The question is at what pressure the lattice parameter c of NbN (NiAs type) equals 5.4841 Å, give or take 0.0030 Å. Each run is a PBEsol calculation in the unnamed code. Calculations can be done at 0, 4, 8 and 12 GPa and at no other setting.

Run one is at 0 GPa and yields 5.5065 Å. So far the result is too high. We know that pressure usually shortens the lattice parameters. That points to 8 GPa, which gives 5.4656 Å. A linear estimate from the last two points puts the target near 4.4 GPa. We run the closest available setting, 4 GPa, and get 5.4855 Å. This meets the target, and we stop.